# A target electron affinity among films that contain phosphorus

The question now is which of 11 films that contain phosphorus has an electron affinity of 4.52 eV, to within 0.03 eV. I calculate the electron affinity with r2SCAN+D3(BJ) in VASP 6.6.1, one candidate at a time. For the structures I relied on a prior relaxation with r2SCAN, a separate method from the one behind these numbers. From earlier calculations I already know the band gap of each candidate:

| candidate | crystal structure | film | band gap (eV) |
|---|---|---|---|
| Al3GaIn2As3P3(010) | Cm | 18.2 Å | 1.451 |
| AlInP2(100) | P-4m2 | 18.0 Å | 1.384 |
| Al4SbAs2P(11-20) | P3m1 | 10.2 Å | 1.396 |
| GaInSbP(11-20) | P3m1 | 8.4 Å | 1.199 |
| Al3SbPN(010) | Cm | 5.4 Å | 0.653 |
| AlInSbP(11-20) | R3m | 6.4 Å | 0.667 |
| Al5SbAs3P(010) | Cm | 8.1 Å | 1.488 |
| Ca2PI(11-20) | R-3m | 17.2 Å | 1.715 |
| Al2SbP(11-20) | P3m1 | 18.4 Å | 0.998 |
| Ga3In2As4P(11-20) | R3m | 8.2 Å | 1.410 |
| AlIn2P3(010) | Cc | 10.5 Å | 1.867 |

For films that contain phosphorus, I know from earlier results that the electron affinity mostly falls as the band gap rises. Where I need a smaller electron affinity, I pick a candidate whose band gap is larger.

Starting with AlIn2P3(010), I get 3.68 eV. Too low, then. I move to Al4SbAs2P(11-20), whose band gap is smaller at 1.396 eV, and get 3.81 eV. The value falls short, so I look for a smaller band gap and pick Al2SbP(11-20), at 0.998 eV. Its result is 3.83 eV. The result is too low. The next candidate should have a smaller band gap, so I take Al3SbPN(010), with 0.653 eV, and obtain 4.53 eV. That meets the target 4.52 eV within the tolerance, so the search ends with this crystal.